Which of 10 crystals of three elements has a mean nearest-neighbour distance of 2.4822 Å, within 0.0300 Å? I calculate the mean nearest-neighbour distance with PBEsol in VASP, one candidate at a time. The table below lists the mean atomic mass of each candidate, which is already known.

| candidate | structure | mean atomic mass (u) |
|---|---|---|
| LiCuF2 | P6_3/mmc | 27.1 |
| Ga2AsP | Pm | 61.3 |
| Sr3GeTe | P3m1 | 92.6 |
| Ca2AsCl | P3m1 | 47.6 |
| Cu5RhMo2 | Amm2 | 76.6 |
| CoPdSi2 | Pmc2_1 | 55.4 |
| Mg3Zr2O7 | Cmc2_1 | 30.6 |
| ScBAs2 | Amm2 | 51.4 |
| Zr4VN5 | R-3m | 48.6 |
| Zn3Br4F2 | I4/mmm | 61.5 |

For crystals of three elements, earlier results link a higher mean atomic mass to a larger mean nearest-neighbour distance in most cases. I pick candidates with this in mind.

The search begins with Zr4VN5. Its mean nearest-neighbour distance is 2.2184 Å.

That is too low, so I take a crystal with a higher mean atomic mass next: Zn3Br4F2, whose mean atomic mass is 61.5 u. It gives 2.2314 Å.

The result is below the target. Next is Cu5RhMo2, with a higher mean atomic mass of 76.6 u, which gives 2.5418 Å.

After three runs, I stopped the search at this point. The results so far and the rule guiding the search place the wanted crystal at a mean atomic mass between 61.5 u and 76.6 u, yet none of the candidates I have not tried falls in that interval. The closest result was that of Cu5RhMo2, at 2.5418 Å.